### Crystals that contain gallium screened for a target Young's modulus

Using SevenNet with SevenNet-l3i5, the Young's modulus was computed candidate by candidate to find which of 16 crystals that contain gallium comes to 66.2 GPa within 8.0 GPa.

Listed below is the formation energy for each candidate, as known from earlier calculations.

```
candidate   structure  formation energy (eV/atom)
Y2AlGaO6        P-6m2                       −2.96
Sc4AlGaN6          Cm                       −1.45
AlGa2N3          Imm2                       −0.82
GaInSb2         P-4m2                       −0.12
Al2GaIn5P8       Fmm2                       −0.36
YAlGa4N6           Cm                       −0.79
GaInAg2O4        P2/m                       −1.12
Li4Al3GaO8         P1                       −2.57
SrTiGaIr        F-43m                       −0.09
GaIn3As2N2         Pm                        0.07
Ti3GaO6            R3                       −2.59
Sc4AlGaN6        C2/m                       −1.48
Sc2AlGa3N6       C2/m                       −0.86
La2ScGaO6       Fm-3m                       −2.99
GaInAsN           R3m                       −0.08
Ga4Sb2AsP         R3m                       −0.22
```

Among crystals that contain gallium, a higher formation energy has mostly gone with a lower Young's modulus in earlier results, and the choice of candidates follows this trend. To begin, AlGa2N3 is taken, giving a Young's modulus of 246.8 GPa. Too high. A crystal with a higher formation energy is chosen, GaIn3As2N2 (0.07 eV/atom), and gives 50.7 GPa. Next, GaInAsN is chosen, since its formation energy of −0.08 eV/atom lies nearest to 0.00 eV/atom, where a straight line through the last two results meets the target. It gives 71.0 GPa. Hence this crystal is the one being looked for, and no further candidates need to be examined.